## Selection of a crystal with a target elastic constant C33 from crystals that contain germanium

The target is an elastic constant C33 of 222.1 GPa, within 10.0 GPa, among 13 crystals that contain germanium. The elastic constant C33 is obtained for one candidate at a time from PET-MAD-S 1.6 calculations in UPET.

Values of the mean nearest-neighbour distance, known from earlier calculations, are tabulated below for all candidates.

| candidate | structure | mean nearest-neighbour distance (Å) |
|---|---|---|
| CuAg3Ge4P4S4 | R3m | 2.263 |
| GeSe | R3m | 2.638 |
| Si4GeC5 | P3m1 | 1.895 |
| Ge2PbSe3 | P-3m1 | 2.880 |
| GeSn5C4 | R3m | 2.225 |
| SiGe | R-3m | 2.374 |
| Ge3SnPb4 | R3m | 2.748 |
| GeSn5N8 | I-4 | 1.975 |
| MgGa2GeN4 | I-4 | 1.917 |
| GePb3C4 | R3m | 2.109 |
| GeSnTeS | P4/mmm | 2.943 |
| TiSiGe2 | P-4m2 | 2.444 |
| Si4GeSn3C8 | R3m | 1.939 |

Among crystals that contain germanium, a larger mean nearest-neighbour distance has mostly gone with a lower elastic constant C33 in earlier results, and the search makes use of this.

A first calculation for Si4GeC5 yields 504.6 GPa. As the value exceeds the target, the next candidate is chosen with a larger mean nearest-neighbour distance. This is GeSe (2.638 Å), which yields 25.4 GPa. A straight line through the last two results puts the target at a mean nearest-neighbour distance of about 2.333 Å. Of those left, SiGe comes nearest (2.374 Å), and it gives 155.4 GPa. A straight line through the last two results puts the target at a mean nearest-neighbour distance of about 2.239 Å. Of the remaining candidates, GeSn5C4 comes nearest (2.225 Å), and it gives 215.2 GPa. The result matches the target of 222.1 GPa, so this is the crystal that was looked for.